## Searching crystals that contain aluminium for a wanted value of band gap

Out of 12 crystals that contain aluminium, the aim was to find one with a band gap of 1.7 eV, allowing 0.2 eV. Candidates were calculated one after another with PBEsol in SIESTA. We took the crystal structures as previously relaxed with PBE. The table below listed the candidates with their mean atomic mass, which was known before the search began.

<table>
<tr><th>candidate</th><th>structure</th><th>mean atomic mass (u)</th></tr>
<tr><td>Al2In2Sb3As</td><td>R3m</td><td>90</td></tr>
<tr><td>GaAlN2</td><td>F-43m</td><td>31</td></tr>
<tr><td>YAlO3</td><td>R-3c</td><td>33</td></tr>
<tr><td>YScAl2Ga4N8</td><td>I-4m2</td><td>36</td></tr>
<tr><td>AlBiO3</td><td>cubic perovskite</td><td>57</td></tr>
<tr><td>NbAlPb2O6</td><td>Pmm2</td><td>63</td></tr>
<tr><td>ScNb2AlPb4O12</td><td>Amm2</td><td>64</td></tr>
<tr><td>NbAlRu2</td><td>P4/mmm</td><td>81</td></tr>
<tr><td>Li6AlPb5</td><td>P3m1</td><td>92</td></tr>
<tr><td>TaAlO4</td><td>C2/m</td><td>45</td></tr>
<tr><td>La2YAlO6</td><td>R-3</td><td>49</td></tr>
<tr><td>LuHfNbAl</td><td>Pmm2</td><td>118</td></tr>
</table>

For crystals that contain aluminium, earlier results indicated that a higher mean atomic mass mostly went with a smaller band gap. We used this to choose among the candidates. We began with Al2In2Sb3As and obtained 0.0 eV. The value lay below the target, so the search moved to a lower mean atomic mass. For NbAlPb2O6, with 63 u, the calculation gave 1.7 eV. The result was within the tolerance of the target, which identified this crystal as the one sought.